# Matching a target electronic permittivity within crystals that contain sodium

Which of these 12 crystals that contain sodium has an electronic permittivity of 5.33, within 0.10? I calculate the electronic permittivity one candidate at a time, with PBEsol in VASP.

Each candidate's band gap, taken from earlier calculations, is shown below.

```
candidate            band gap (eV)
NaBO2 (I-42d)                 6.12
KNaH2O2 (Pm)                  2.84
Cs2NaScI6 (Fm-3m)             2.21
BaNa2MgP2O8 (P-3m1)           5.00
NaLaMoO5 (P4/nmm)             2.96
NaSbO3 (R-3)                  2.79
K2Na3I5 (I4/mmm)              3.53
NaSnN (P6_3mc)                1.05
Rb2KNaS6 (Cm)                 1.30
NaNO2 (Imm2)                  2.39
CsRbNaYCl6 (F-43m)            5.06
NaAsCO (R3m)                  2.81
```

Previous results for crystals that contain sodium link band gap and electronic permittivity. Those with a larger band gap mostly have a lower electronic permittivity, and I choose on that basis. Starting with NaAsCO: 2.59. Below target. The next choice is NaSnN, with a smaller band gap of 1.05 eV, giving 8.39. Linear estimate: the target lies near a band gap of 1.98 eV. The closest remaining candidate is Cs2NaScI6 (2.21 eV), which gives 4.05. Too low a result was obtained, and the next candidate, Rb2KNaS6, was picked for its smaller band gap of 1.30 eV. Its result is 4.43. The search did not find the crystal. I expect its band gap to be between 1.05 eV and 1.30 eV, given the results so far and the rule that guided the search. No untried candidate lies in that window. The nearest was Rb2KNaS6, at 4.43.